### Searching among crystals that contain arsenic for a chosen elastic constant C33

The aim is to find which of 12 crystals that contain arsenic has an elastic constant C33 of 321 GPa, within 10 GPa. The elastic constant C33 is calculated with PBEsol in the unnamed plane-wave code, one candidate at a time.

Previous calculations supply the volume per atom of all candidates, as shown in the table below.

```
candidate,volume per atom (Å³)
ZrPd7As2 (I4/mmm),16.12
AlAs (wurtzite),22.84
Ti2V2Si4As3P (I4mm),14.40
Ga3SbAs2 (P3m1),24.62
HfTiAsC (P4/mmm),14.99
Li4AsH (I4_1/a),14.80
HgAsSe2 (R-3m),22.27
CaInAsO (P6_3mc),20.88
NaZnAs (P4/nmm),19.93
Ca6As3P (R-3m),30.95
GaB2SbAs2 (P3m1),17.90
MoSiAs (P4/nmm),15.08
```

Among crystals that contain arsenic, a larger volume per atom has mostly gone together with a lower elastic constant C33 in earlier results, and the search uses this as a guide.

Starting with AlAs, we obtain 147 GPa.

Since the last result is too low, ZrPd7As2 is chosen next for its smaller volume per atom of 16.12 Å³. The calculation gives 201 GPa.

To raise the value toward the target, we move to a smaller volume per atom with Ti2V2Si4As3P, whose volume per atom is 14.40 Å³. Its result is 325 GPa.

That value is close enough to the target of 321 GPa, so this crystal is the one sought.